Which of 9 films that contain copper has a surface energy of 0.83 J/m², within 0.02 J/m²? The surface energy is calculated for one candidate at a time, with PBE+D3 in CP2K 2026.2. We start from known values of the mean nearest-neighbour distance. Earlier calculations give them for all candidates, as listed below.

<table>
<tr><th>candidate</th><th>crystal structure</th><th>film</th><th>mean nearest-neighbour distance (Å)</th></tr>
<tr><td>Cu2SeBr(11-20)</td><td>R3m</td><td>3.9 Å</td><td>2.329</td></tr>
<tr><td>CuBiTeO(100)</td><td>P4/nmm</td><td>6.0 Å</td><td>2.395</td></tr>
<tr><td>MgAl2Cu(010)</td><td>Cmcm</td><td>4.6 Å</td><td>2.564</td></tr>
<tr><td>Sr2CuO3(001)</td><td>Immm</td><td>6.4 Å</td><td>2.175</td></tr>
<tr><td>CuAuSn2(001)</td><td>Pnnm</td><td>8.6 Å</td><td>2.699</td></tr>
<tr><td>LaCuSb2(100)</td><td>P4/nmm</td><td>4.4 Å</td><td>2.803</td></tr>
<tr><td>CuBi(11-20)</td><td>NiAs type</td><td>8.7 Å</td><td>2.641</td></tr>
<tr><td>GaCuSe2(110)</td><td>I-42d</td><td>4.0 Å</td><td>2.373</td></tr>
<tr><td>LaCuSeO(100)</td><td>P4/nmm</td><td>4.1 Å</td><td>2.361</td></tr>
</table>

We choose candidates using a trend in earlier results for films that contain copper. In these, the surface energy is mostly higher when the mean nearest-neighbour distance is larger.

The search begins with CuBi(11-20). Its surface energy is 0.90 J/m².

This is too high, so the next candidate has a smaller mean nearest-neighbour distance: MgAl2Cu(010), with 2.564 Å. It gives 1.35 J/m².

This goes against the rule of thumb. MgAl2Cu(010) moved the result away from the target, so other factors besides the mean nearest-neighbour distance matter. The search continues. Since the value is too high, we move to a smaller mean nearest-neighbour distance. The candidate is Sr2CuO3(001) (2.175 Å), which gives 0.82 J/m².

The result for Sr2CuO3(001) is 0.82 J/m², which meets the target of 0.83 J/m². The search needed three runs.